To find a crystal among 10 crystals that contain antimony whose effective hole mass equals 0.227 mₑ within 0.007 mₑ, we calculated the effective hole mass candidate by candidate using PBE in VASP 6.6.1. For each candidate, the minimum direct gap obtained in earlier calculations is given in the table below.

```
candidate    structure  minimum direct gap (eV)
Ba2NaLiSb2       P-62m                    0.719
Al6Sb2As3P          Cm                    0.974
Al3GaSb2As2       Fmm2                    0.488
GaAlSb2          P-4m2                    0.345
B4Sb3P            Amm2                    0.572
Al4GaSb5           R3m                    0.535
Li2VSbO6          P4/m                    1.254
Al2InSbAs2        Imm2                    0.307
Al4SbAsP2         Amm2                    0.639
LiSbTe2            R3m                    0.696
```

Among crystals that contain antimony, earlier results indicate that a larger minimum direct gap is mostly accompanied by a larger effective hole mass. This relation was used to select the next candidate.

We began with GaAlSb2, for which the calculation yields 0.066 mₑ.

As the value lies below the target, the search continued with Al3GaSb2As2, which has a larger minimum direct gap of 0.488 eV and gives 0.129 mₑ.

A straight line through the last two results puts the target at a minimum direct gap of about 0.710 eV. Of those left, Ba2NaLiSb2 comes nearest (0.719 eV), and it gives 0.224 mₑ.

This candidate is accordingly the crystal in question, which brought the search to an end.